The target is an ionisation energy of 6.107 eV, within 0.200 eV. There are 11 films with (100) faces to choose from. Candidates are calculated one by one, using r2SCAN in VASP 6.6.1. A separate method was used for the structures. They were relaxed with PBEsol first.

For each candidate, the band gap has already been calculated. The values are collected below.

| candidate | crystal structure | film | band gap (eV) |
|---|---|---|---|
| Mg10Zn3Sn2O15(100) | – | 13 Å, Sn at the surface | 1.093 |
| ZrO2(100) | P4_2/nmc | 7.2 Å | 3.976 |
| GaNO4(100) | I-4 | 9.1 Å | 3.520 |
| CuAgS(100) | Cmcm | 7.8 Å | 1.728 |
| WO3(100) | P4/ncc | 7.9 Å | 1.997 |
| Sn2SeS(100) | Pmn2_1 | 8.2 Å | 1.207 |
| Sc3Ga2N5(100) | C2/m | 18.0 Å | 1.156 |
| CdPb3Te4(100) | C2/m | 21.9 Å | 0.801 |
| Zr3Se2O4(100) | – | 8 Å, Se at the surface | 0.963 |
| SrZnAsF(100) | – | 8 Å, As at the surface | 1.469 |
| MgSiN2(100) | Pna2_1 | 13.2 Å | 2.703 |

For films with (100) faces, earlier results link two properties. When the band gap is larger, the ionisation energy is mostly higher. The search follows this trend.

The search begins with Mg10Zn3Sn2O15(100). The ionisation energy is 5.408 eV.

The result is below the target. A crystal with a larger band gap is needed. SrZnAsF(100) has a band gap of 1.469 eV, and it gives 3.770 eV.

This step went the wrong way. SrZnAsF(100) was chosen for its band gap, but the result moved away. The band gap alone does not decide. The search continues. A larger band gap is sought in the next candidate because the last result lies below the target. This leads to MgSiN2(100), with 2.703 eV, which gives 4.983 eV.

Use a straight line through the two latest results. It suggests a band gap of about 3.846 eV. The nearest candidate left is ZrO2(100), at 3.976 eV. It gives 6.145 eV.

This is the crystal we were looking for.